## Adjusting biaxial strain in the (0001) plane to reach a set lattice thermal conductivity at 300 K for GeSiC2 (R3m)

The biaxial strain in the (0001) plane is sought at which GeSiC2 (R3m) has a lattice thermal conductivity at 300 K of 163.3 W/(m K) (tolerance 3.0 W/(m K)). Runs are done with PBEsol in GPAW. The search is confined to 0, +1, +2 and +3 %, since runs are possible at these settings only.

At +3 %, the first calculation yields 121.5 W/(m K).

Setting +1 % was chosen next. The first run, at the end of the available range, had given a value below the target, which leaves only settings on one side. The run with +1 % gives 164.4 W/(m K). This agrees with the target within tolerance, which ends the search.